Which strain along [1-100] under uniaxial stress gives SiGe (wurtzite) a mean nearest-neighbour distance of 2.3953 Å, within 0.0020 Å? Runs with PBE in VASP are carried out until this is settled. Runs are available at -2, -1, 0, +1 and +2 % and at no other settings.

A first calculation is made at 0 %. The result is 2.4181 Å. It is known that stretching a crystal usually moves its atoms apart. With the present value too high, the search therefore continues with −1 %, and the result is 2.4060 Å.

From the last two runs, a linear estimate gives about −1.9 %. The next run is made at −2 %, the setting closest to it, with the result 2.3944 Å. Since this is within the tolerance, the search is complete.